**W2Mo2TeSe7 (Cm): finding the biaxial strain in the (100) plane that gives the wanted volume per atom**

Goal for W2Mo2TeSe7 (Cm): find the biaxial strain in the (100) plane that gives a volume per atom of 21.55 Å³, to within 0.04 Å³. Runs are done in the unnamed code at the r2SCAN+rVV10 level. The available settings are -0.75, 0, +0.75 and +1.5 %, and no others can be run.

Beginning with -0.75 %, the value comes out at 21.08 Å³.

So far the value is too low. Known from physics: stretching a crystal usually gives it more volume. Next run uses +0.75 % and gives 21.57 Å³. Target reached, and the search ends after two runs.